Setting the band gap of SiGe3O8 (P2) by varying the biaxial strain in the (100) plane

We search for the biaxial strain in the (100) plane at which the band gap of SiGe3O8 (P2) equals 3.00 eV within 0.03 eV, using PBEsol in Quantum ESPRESSO. Runs can only be done at -2.25, -1.5, -0.75 and 0 %. Nothing in between is available.

Starting at 0 %, the calculation returns 2.58 eV. Run 1 was at an end of the available range. The value was too low. The search continues on the one remaining side. Setting -0.75 % gives 2.77 eV. A straight line through the two latest runs crosses the target at about -1.66 %. The run at -1.5 %, nearest to this, gives 2.92 eV. Joining the last two results by a straight line gives about -1.90 % for the target. At -2.25 %, the nearest setting, the result is 3.05 eV. Between the neighbouring settings -2.25 % and -1.5 % the result passes 3.00 eV, yet neither lands within the tolerance. -2.25 % is nearer, at 3.05 eV. By straight-line interpolation, the target would be reached at about -1.96 %.